We search 11 sheets that contain selenium for one with an electron affinity of 3.93 eV, within 0.05 eV. Each candidate is calculated separately with r2SCAN in VASP. The structures were relaxed beforehand with PBE.

Earlier calculations provide the following values of band gap for the candidates.

```
candidate  band gap (eV)
BiAsTe2Se            0.7
Al2SeS               2.4
Hf2Se3S              1.1
Ga3Se2S              2.4
InBiTe2Se            0.7
As2SeS2              2.3
Al3Se2S              2.3
MgSbSe3              1.4
GaGeBiSe4            0.7
In3Se2S              1.9
GeSn2Se6             0.6
```

Among sheets that contain selenium, band gap and electron affinity mostly move in opposite directions: a larger band gap tends to mean a smaller electron affinity. This guides our choice. We start with Hf2Se3S, which gives 4.96 eV. Above target. Al2SeS has a larger band gap, 2.4 eV, and gives 3.90 eV. This crystal is the one we were looking for.